We looked for a maximum atomic spin moment of 0.81 μB, within 0.10 μB, among 8 films that contain nickel. One candidate at a time was calculated with WC in SIESTA. All structures were first relaxed with PBEsol, a method other than the one used here. The density of states near the Fermi level of each candidate is known from earlier calculations and is listed below.

| candidate | crystal structure | film | DOS within 0.2 eV of the Fermi level (states/eV per atom) |
|---|---|---|---|
| CoNi(110) | P4/mmm | 5.1 Å | 1.57 |
| NiPd(001) | C2/m | 17.3 Å | 1.52 |
| FeNi2(110) | I4/mmm | 3.5 Å | 1.10 |
| Fe5Co4Ni(110) | P4/mmm | 4.0 Å | 0.75 |
| Mn2Ni3Pd3(111) | – | 8 Å, Pd at the surface | 1.04 |
| MnFeNi(100) | I4mm | 3.6 Å | 1.17 |
| MnNi3(111) | – | 8 Å, Ni at the surface | 1.13 |
| Ni3Pd(110) | Pmmm | 8.3 Å | 1.72 |

In earlier results for films that contain nickel, crystals whose density of states near the Fermi level is higher mostly have a smaller maximum atomic spin moment. We rely on this trend when selecting candidates.

We started with Fe5Co4Ni(110), which gave 2.96 μB. Since the value was above the target, we chose a crystal with a higher density of states near the Fermi level. The choice was MnFeNi(100), at 1.17 states/eV per atom, which gave 3.84 μB. The value for MnFeNi(100) moved away from the target, which the rule of thumb did not predict. Other factors besides the density of states near the Fermi level are involved. To lower the result, the next candidate needed a higher density of states near the Fermi level. Ni3Pd(110), with 1.72 states/eV per atom, gave 0.75 μB. After three runs, Ni3Pd(110) gave 0.75 μB, which meets the target of 0.81 μB.